This section identifies which of 15 crystals of space group R-3 that contain oxygen reaches a volume per atom of 8.742 Å³ to within 0.200 Å³. Each candidate is calculated in turn with SevenNet-l3i5+D3(BJ) in SevenNet 0.13.0.

The candidates and their known mean atomic mass are as follows.

```
candidate	mean atomic mass (u)
In6WO12	56
ZnCdC2O6	30
MgSiO3	20
Al3GaO6	25
CdSnO3	56
AlGaO3	29
Li8PbO6	24
Al2O3	20
Li8GeO6	15
MgGeO3	29
La4ZrSi2O12	47
ScIn3O6	49
GaInO3	47
LaTaPb2O6	83
Ba2Zr2Ti3O12	42
```

Earlier results for crystals of space group R-3 that contain oxygen show that those with a higher mean atomic mass mostly have a larger volume per atom. This guides the choice of candidates. La4ZrSi2O12 is calculated first and gives a volume per atom of 11.842 Å³. This is above the target, so a crystal with a lower mean atomic mass is next: MgSiO3, with 20 u. It gives 8.860 Å³. The search is thus complete after two runs, with this crystal as the result.